### Density of LiNbO3 (R3c) tuned by biaxial strain in the (11-20) plane

Calculations with r2SCAN in the unnamed code were used to find the biaxial strain in the (11-20) plane that brought the density of LiNbO3 (R3c) to 4.67 g/cm³, within 0.01 g/cm³. Settings available for the runs: -1, -0.5, 0, +0.5 and +1 %. Nothing in between could be run.

Started at +0.5 %. Result: 4.61 g/cm³. Since the value was too low and stretching a crystal usually lowers its density, the setting was moved to −0.5 %. That run gave 4.67 g/cm³. The result lay within the tolerance, so the search stopped there.